I want to find the strain along [001] under uniaxial stress at which Pb2SeS (P4/nmm) has a mean nearest-neighbour distance of 2.958 Å, within 0.003 Å. For this, I run r2SCAN calculations in VASP. I can run the calculations only at the following settings: -2.4, -1.6, -0.8 and 0 %.

Run 1 is at 0 %. It gives 2.992 Å. So far the value is too high. It is known that stretching a crystal usually moves its atoms apart. I therefore choose -1.6 % as the next setting and obtain 2.959 Å. With this the target is met, and I close the search after two runs.